# Finding the pressure that gives Sr2HfRuO6 (P4/mmm) a specified lattice parameter a

For Sr2HfRuO6 (P4/mmm), the pressure is sought at which the lattice parameter a equals 3.970 Å within a tolerance of 0.003 Å. The calculations are done with PBE in VASP. Runs are possible at 0, 2.5, 5 and 10 GPa, and at no intermediate or other setting.

Starting at 0 GPa, the calculation gives 4.042 Å.

With the value too high, the choice of the next setting follows from physics: pressure usually shortens the lattice parameters. The run at 5 GPa gives 4.005 Å.

The straight line through the two most recent results meets the target at roughly 9.7 GPa. At 10 GPa, the nearest setting available, the result is 3.972 Å.

This is within the tolerance, and the search ends here.